**Finding the pressure that gives Zr (hcp) its wanted shortest interatomic distance**

For Zr (hcp), we search for the pressure that yields a shortest interatomic distance of 3.151 Å within 0.009 Å, running PBE calculations in the unnamed plane-wave code. We restrict the runs to -2, -1, 0, 1.8, 4.2, 9, 18, 30, 45 and 60 GPa, and no intermediate settings are computed.

Starting at 0 GPa, we find 3.189 Å. The search now has a value that is too high. Because pressure usually brings the atoms closer together, it turns to 18 GPa, and this run produces 3.050 Å. The two most recent runs define a straight line that meets the target at about 4.9 GPa. The run at 4.2 GPa, the nearest available setting, gives 3.148 Å. This meets the target of 3.151 Å within the tolerance, so no further runs are needed.